Tuning the minimum direct gap of Ba2ZrTiO6 (P4/mmm) by biaxial strain in the (110) plane

At which biaxial strain in the (110) plane does the minimum direct gap of Ba2ZrTiO6 (P4/mmm) come to 2.63 eV, within 0.01 eV? We answer this with calculations using r2SCAN in VASP. The setup permits runs at -2, -1, 0, +1 and +2 %. No intermediate or further settings enter the calculation.

The first run, at 0 %, gives 2.78 eV. We are above the target and do not yet know the direction, so we probe -1 %. The result is 2.82 eV. Wrong direction. The next run goes to +1 %, on the opposite side, and returns 2.70 eV. The last two runs define a line that meets the target at roughly +2.2 %. We take the nearest setting, +2 %, and get 2.63 eV. That meets the tolerance, so no further run is needed.